Calculations with PBEsol in VASP are used to find the biaxial strain in the (001) plane at which the density of CaZrMn2Co2 (Imm2) equals 6.80 g/cm³ to within 0.01 g/cm³. Runs can only be made at the following settings: -1, 0, +1 and +2 %.

At -1 %, the first calculation yields 7.00 g/cm³. The result so far is too high, and stretching a crystal usually lowers its density. On that basis the search continues with 0 %, which returns 6.94 g/cm³.

By a linear estimate the target lies at about +2.3 %. The nearest setting, +2 %, is run next and gives 6.81 g/cm³. That meets the target of 6.80 g/cm³ within the set tolerance, so no further runs are needed.